We want to find, among 10 crystals with the zinc-blende structure, one with a density of 5.891 g/cm³ give or take 0.090 g/cm³. Each candidate is calculated in turn using the unnamed plane-wave code with r2SCAN+D4. The table below lists the mean atomic mass of each candidate, which is already known.

| candidate | mean atomic mass (u) |
|---|---|
| SiC | 20.0 |
| GaAs | 72.3 |
| CdS | 72.2 |
| CuI | 95.2 |
| BP | 20.9 |
| GaP | 50.3 |
| GaSb | 95.7 |
| ZnS | 48.7 |
| InP | 72.9 |
| BAs | 42.9 |

For crystals with the zinc-blende structure, earlier calculations suggest that mean atomic mass and density tend to rise together. The choice of the next candidate follows this trend.

The first candidate is ZnS, and its density comes out at 4.182 g/cm³. Below target. Going to a higher mean atomic mass, we calculate CuI (95.2 u) and get 5.878 g/cm³. Since the value is within the tolerance, this is the crystal the search was meant to find.